## Finding the pressure that gives Ga2TeSe (R3m) the desired volume per atom

At which pressure does the volume per atom of Ga2TeSe (R3m) come to 25.1 Å³, within 0.1 Å³? The question was answered with PBE+D3(BJ) calculations carried out in GPAW 26.7.0. Runs are available at 0, 1, 2 and 3 GPa and at no other settings, which means the setting in question can only be one of these.

The first run, at 0 GPa, gives 27.2 Å³. It is known that pressure lowers the volume per atom. With the current value too high, this pointed the search toward 2 GPa, and the run there gave 25.7 Å³. A straight line through the last two runs reaches the target at about 2.8 GPa, so the nearest available setting, 3 GPa, is taken next and gives 25.1 Å³. This satisfies the tolerance, and the search is complete.